Here is how I searched 11 films with (100) faces for an ionisation energy of 8.81 eV, within 0.10 eV. The runs used HSE06 in the unnamed plane-wave code, one candidate at a time. The structures were relaxed with PBE before these calculations.

Earlier calculations give the band gap for each candidate:

| candidate | crystal structure | film | band gap (eV) |
|---|---|---|---|
| Sr2HfSnO6(100) | I4/m | 8.7 Å | 3.95 |
| SnO2(100) | P4_2/nmc | 7.2 Å | 1.62 |
| Al2O3(100) | Pbcn | 3.5 Å | 4.62 |
| MgZn3Cd2O6(100) | C2 | 15.2 Å | 2.22 |
| Sc3GaN4(100) | I4/mmm | 4.5 Å | 2.47 |
| Pb6Te2SeS3(100) | C2/m | 19.8 Å | 0.97 |
| NbAlO4(100) | C2/m | 11.7 Å | 4.87 |
| ZnCd4Te5(100) | Imm2 | 9.2 Å | 2.21 |
| Sr2ZrTiO6(100) | I4/m | 11.4 Å | 4.49 |
| Mg2SnO4(100) | Pbam | 5.2 Å | 3.49 |
| SrTiO3(100) | I4/mcm | 11.1 Å | 4.01 |

For films with (100) faces, earlier results show a clear trend. A larger band gap usually means a higher ionisation energy. So I picked candidates with that in mind.

The first run was for Sr2ZrTiO6(100). It gave an ionisation energy of 7.02 eV. The value was too low, so the next candidate needed a larger band gap. NbAlO4(100) has 4.87 eV. Its result was 8.76 eV. That matches 8.81 eV within the tolerance. This is the one. It took two runs.